**Screening of crystals of three elements for a target band gap**

The question addressed is which of 14 crystals of three elements has a band gap of 1.75 eV, within 0.07 eV. The band gap is calculated one candidate at a time with LDA in PySCF. Relaxation of the crystal structures was carried out earlier with HSE06.

Known values of the mean atomic mass are available for every candidate, as listed here.

```
candidate                  mean atomic mass (u)
Mg3AsN (Pm-3m)                               32
CdSiAs2 (I-42d)                              73
CaCu2Se2 (P-3m1)                             65
Ga2SbP (P-4m2)                               73
AlInAs2 (P3m1)                               73
CaCu2Te2 (P-3m1)                             84
SrTiO3 (cubic perovskite)                    37
Ge2TeSe (R3m)                                88
Hf2CN4 (P-3m1)                               61
Ga4Sb3P (P-43m)                              84
Mg3PN (Pm-3m)                                24
ZnSiAs2 (I-42d)                              61
Mg3SbN (Pm-3m)                               42
HfPb2Se4 (I4/mmm)                           130
```

For crystals of three elements, it is known from earlier results that a higher mean atomic mass mostly goes with a smaller band gap. Candidates are chosen with this in mind.

A first calculation was made for Ga4Sb3P, giving 0.00 eV. To bring the result up, a candidate with a lower mean atomic mass is needed. The next calculation is for Mg3PN, with a mean atomic mass of 24 u, and gives 1.73 eV. This is the crystal that was looked for, and no further candidates are examined. In total, two runs were required.